## Finding the strain along [001] under uniaxial stress that gives BeS (zinc blende) a chosen minimum direct gap

At what strain along [001] under uniaxial stress does the minimum direct gap of BeS (zinc blende) come to 6.203 eV, within 0.010 eV? I answered this with r2SCAN calculations in the unnamed plane-wave code. Because the available runs cover just -3, -2, -1 and 0 %, the question can only be answered to the resolution of these settings.

The search began with a run at -2 %, giving 6.122 eV. This is too low. One result is not enough to tell which way to move, so a second run was done at -3 %, and it gives 6.072 eV. A straight line through the last two runs reaches the target at about -0.4 %. The nearest available setting is 0 %, which gives 6.234 eV. A linear estimate from the last two runs puts the target at roughly -0.6 %, so the next run was at -1 %, the closest setting available. It gives 6.176 eV. No setting gave a result within the tolerance. The target of 6.203 eV lies between the results for -1 % and 0 %, which are neighbouring settings, but neither is close enough. The nearer of the two is -1 %, with 6.176 eV, and a straight line between the two results reaches the target at about -0.5 %.